Search over strain along [11-20] under uniaxial stress for a target transverse strain of Zn2SeS (P3m1)

Target: a transverse strain of -0.4 % (within 0.1 %) for Zn2SeS (P3m1). The strain along [11-20] under uniaxial stress is varied and each setting is calculated with Stillinger-Weber in LAMMPS. Calculations are available only at -1.5, -0.75, +0.75 and +1.5 %.

Starting at +0.75 %, the run gives -0.2 %. The value so far is too high. Since a crystal that is stretched in one direction usually shrinks across it, the next run uses +1.5 %, which gives -0.5 %.

With this run the target of -0.4 % is reached within the tolerance, after two runs in all. Exactly -0.4 % would lie at about +1.250 %, interpolated between the runs.